A chosen Young's modulus sought among crystals that contain barium

Target: a Young's modulus of 257 GPa within 9 GPa, among 15 crystals that contain barium. Each candidate is calculated in turn with PBE in the unnamed code. The formation energy of the candidates, from earlier calculations:

| candidate | structure | formation energy (eV/atom) |
|---|---|---|
| BaAu2PbO4 | C2/m | −1.0484 |
| Ba3ZrNb2O9 | P-3m1 | −2.9803 |
| Ba2ScSbO6 | Fm-3m | −2.6523 |
| BaNbSbO6 | P312 | −2.3283 |
| BaAl4Si3 | P4/mmm | −0.1124 |
| BaCuAgO2 | C2/c | −1.2566 |
| Ba2SbPO6 | Fm-3m | −2.0574 |
| Ba4Zr2SnPbO12 | I4/mmm | −2.6028 |
| Ba3ZrRu2O9 | P-3m1 | −2.2853 |
| BaLaCu2O6 | P4/mmm | −1.6543 |
| BaSrGe2O6 | P4/mmm | −2.1078 |
| BaSr2MgGe2O8 | P-3m1 | −2.4460 |
| Ba2SrTi3O9 | P-3m1 | −3.1039 |
| BaSrSi4 | P-3m1 | −0.3652 |
| Ba2MnHgS4 | P4/mmm | −1.2197 |

For crystals that contain barium, earlier results link a higher formation energy mostly to a lower Young's modulus. The choice of candidates follows this. Candidate 1 is BaCuAgO2, with a Young's modulus of 51 GPa. Since the target is undershot, the next candidate is Ba2SrTi3O9, whose formation energy is lower at −3.1039 eV/atom, and it returns 263 GPa. Match found after two runs: this crystal meets 257 GPa within tolerance.